This page tracks a search through 10 crystals that contain vanadium for a transverse speed of sound of 3.76 km/s within 0.08 km/s, with each candidate calculated separately in the unnamed plane-wave code at the r2SCAN level. Each candidate's mean atomic mass is known in advance, as shown in the following table.

| candidate | mean atomic mass (u) |
|---|---|
| TaVC (P3m1) | 81.3 |
| VWN2 (P-6m2) | 65.7 |
| TaV2B6 (R-3m) | 38.6 |
| V4SiC3 (P6_3/mmc) | 33.5 |
| V6SiSn (Pm-3) | 56.6 |
| ZrVC2 (P4/mmm) | 41.5 |
| TaVMoC2 (R3m) | 70.4 |
| V6CoRh (Pm-3) | 58.4 |
| VB2 (P6/mmm) | 24.2 |
| V2NiS4 (C2/m) | 41.3 |

Since earlier results for crystals that contain vanadium show that those with a higher mean atomic mass mostly have a lower transverse speed of sound, we let the mean atomic mass guide which candidate comes next.

The first candidate is VWN2, and its transverse speed of sound comes out as 4.54 km/s. Because the result is too high, we choose TaVC next, whose mean atomic mass of 81.3 u is higher. Its value is 3.40 km/s. Drawing a straight line through the two latest results suggests a mean atomic mass of roughly 76.4 u. The closest remaining crystal is TaVMoC2, at 70.4 u, which yields 3.77 km/s. This crystal therefore fulfils the search, which ends after three runs.